Among 13 crystals that contain oxygen, one with an effective electron mass of 0.463 mₑ (tolerance 0.020 mₑ) is sought. Each candidate is calculated separately, PBEsol in SIESTA. Before the calculations, each structure was relaxed using r2SCAN.

Known band gaps of the candidates, from earlier calculations:

| candidate | band gap (eV) |
|---|---|
| CaAl2SnO6 (R32) | 1.099 |
| K2ScBO4 (F-43m) | 2.886 |
| NaCaBO3 (C2/c) | 3.223 |
| Ca8BiAs3O2 (Amm2) | 1.186 |
| Ba3HfTi2O9 (Amm2) | 2.505 |
| KAlSnO4 (P31c) | 2.719 |
| Zr2SiSnO8 (Pmmm) | 1.399 |
| Mg2Sb3AsO12 (Cmm2) | 0.914 |
| MgScGaO4 (R3m) | 3.206 |
| Zn2GeSnO6 (R3) | 1.856 |
| Mg4ZnO5 (C2/m) | 3.563 |
| HfSiGeO6 (P2) | 4.490 |
| Sc3GaO6 (R3) | 4.211 |

The choice of candidates follows a trend seen earlier for crystals that contain oxygen. Those with a larger band gap mostly have a larger effective electron mass.

First candidate: NaCaBO3, effective electron mass 0.524 mₑ.

Too high, so a crystal with a smaller band gap is next: K2ScBO4 (band gap 2.886 eV). It gives 0.461 mₑ.

This crystal meets the target within the tolerance. The search stops here.